Selecting from crystals that contain yttrium by band gap

Calculations with HSE06 in the unnamed code are run on 8 crystals that contain yttrium in turn. The aim is a band gap of 5.95 eV. The tolerance is 0.20 eV. The following table lists the mean atomic mass of the candidates, which is already known.

<table>
<tr><th>candidate</th><th>structure</th><th>mean atomic mass (u)</th></tr>
<tr><td>YN</td><td>P6_3/mmc</td><td>51.46</td></tr>
<tr><td>YN</td><td>rock salt</td><td>51.46</td></tr>
<tr><td>Y2ScAlO6</td><td>C2/m</td><td>34.57</td></tr>
<tr><td>YS</td><td>rock salt</td><td>60.48</td></tr>
<tr><td>Y3NbO7</td><td>Cmcm</td><td>42.87</td></tr>
<tr><td>LiYRhSb</td><td>F-43m</td><td>80.13</td></tr>
<tr><td>Y3InN</td><td>Pm-3m</td><td>79.11</td></tr>
<tr><td>YIn3C3</td><td>P6_3/mmc</td><td>67.06</td></tr>
</table>

Earlier results cover crystals that contain yttrium. They show that a higher mean atomic mass mostly comes with a smaller band gap. The workflow uses this to pick candidates.

Candidate one is YS. It yields 0.00 eV. This result is too low. The next candidate therefore has a lower mean atomic mass. It is Y2ScAlO6, with a mean atomic mass of 34.57 u. Its result is 5.89 eV. This crystal is the one that was looked for. The search ends here.